In-plane stress of PbTiO3 (P4mm) as a function of biaxial strain in the (001) plane

Sought: the biaxial strain in the (001) plane that gives PbTiO3 (P4mm) an in-plane stress of 2.7 GPa ± 0.3 GPa. Method: PET-OMat-S. Program: UPET 0.3.1. Calculations are available only at -2, -1, +1 and +2 %.

An initial calculation at −1 % gives −1.7 GPa.

It is known that more stretching needs more tensile stress. As the value so far is too low, the search continued with +2 %. The result was 2.7 GPa.

At +2 %, with 2.7 GPa, the target of 2.7 GPa is met after two runs.